## Search among films with (11-20) faces for a wanted ionisation energy

The task was to find which of 12 films with (11-20) faces had an ionisation energy of 5.462 eV, within 0.100 eV. The ionisation energy was calculated with r2SCAN+D4 in VASP for one candidate at a time. Structural relaxation had been carried out earlier with r2SCAN, and the relaxed structures were used as given. We started from the band gap of the candidates, which earlier calculations had already provided, as given below.

| candidate | crystal structure | film | band gap (eV) |
|---|---|---|---|
| Ga2AsN(11-20) | P3m1 | 7.1 Å | 0.88 |
| SiC(11-20) | wurtzite | 9.2 Å, H-capped | 3.25 |
| MgCdS2(11-20) | R3m | 8.1 Å | 2.90 |
| SbAs(11-20) | R3m | 10.1 Å | 0.25 |
| Hg2TeS(11-20) | R3m | 8.8 Å | 0.99 |
| SrZn2N2(11-20) | P-3m1 | 7.1 Å | 0.63 |
| MgTe(11-20) | wurtzite | 9.2 Å | 3.35 |
| MgS2(11-20) | R-3m | 7.9 Å | 1.57 |
| GaInP2(11-20) | P3m1 | 8.0 Å | 1.97 |
| BaMgC2O6(11-20) | R-3m | 10.1 Å | 4.44 |
| GaAs(11-20) | wurtzite | 10.2 Å | 1.57 |
| Cs2O(11-20) | R-3m | 10.3 Å | 1.09 |

Earlier results for films with (11-20) faces showed that those with a larger band gap mostly had a higher ionisation energy, and this guided the choice of candidates.

We started with MgTe(11-20), which gave 6.196 eV. Because the last result was too high, MgCdS2(11-20), with a smaller band gap of 2.90 eV, was calculated next and gave 6.538 eV. MgCdS2(11-20) did not follow the rule of thumb, and its result ended further from the target. The band gap therefore did not fully decide the outcome, and we carried on. Since the value was too high, the next candidate had a smaller band gap. This was GaInP2(11-20), with a band gap of 1.97 eV, and it gave 5.646 eV. With the result too high, we chose MgS2(11-20), whose band gap of 1.57 eV was smaller. Its calculation gave 5.413 eV. This was the crystal in question, found after four runs.